Reaching a chosen mean nearest-neighbour distance in AlGaCd3SnO8 (Cm) by adjusting the biaxial strain in the (010) plane

Using SIESTA at the PBE level, we search for the biaxial strain in the (010) plane that brings the mean nearest-neighbour distance of AlGaCd3SnO8 (Cm) to 2.0525 Å within 0.0020 Å. We considered exclusively the values -2, -1, 0, +1 and +2 %.

At 0 %, the initial calculation yields 2.0340 Å.

Because stretching a crystal usually moves its atoms apart, a result that is too low points to +1 % as the next setting. This run gives 2.0429 Å.

Next comes +2 %, the setting closest to the linear estimate of about +2.1 %. It gives 2.0524 Å.

This lies within the tolerance of the target, so the search ends after three runs.